We search among 11 crystals that contain vanadium for a crystal with a Young's modulus of 229.67 GPa, within 9.00 GPa. We calculate the Young's modulus for one candidate at a time with PET-OMat-S in UPET 0.3.1. For each candidate, the formation energy is known from earlier calculations, as the following table shows.

```
candidate          formation energy (eV/atom)
Zr3VN4 (Cmmm)                         -1.5613
V2PN (R-3m)                           -0.8441
Zr2Ti2VN5 (R3m)                       -1.5906
Zr2Ta2VN5 (P-6m2)                     -1.2467
Nb3V3GeSn (Pmm2)                      -0.1403
Hf2NbVN4 (Cm)                         -1.4312
Nb5VN3 (Cm)                           -0.8786
ZrVSi2 (Pmn2_1)                       -0.6367
Ti2TaVSi4 (Pmm2)                      -0.3824
VCu3 (P4/mmm)                          0.0636
VWSi (P-62m)                          -0.2766
```

The choice of candidates follows a trend seen in earlier results for crystals that contain vanadium. In these, a higher formation energy usually comes with a lower Young's modulus. We start with Ti2TaVSi4 and obtain a Young's modulus of 108.86 GPa. The value falls short of the target. We therefore choose Zr2Ta2VN5, whose formation energy is lower at -1.2467 eV/atom, and obtain 434.50 GPa. From a straight line through the two most recent results, the target corresponds to a formation energy of about -0.7030 eV/atom. The closest remaining crystal is ZrVSi2 (-0.6367 eV/atom), with a result of 232.23 GPa. The value matches the target of 229.67 GPa within the tolerance, so this crystal ends the search after three runs.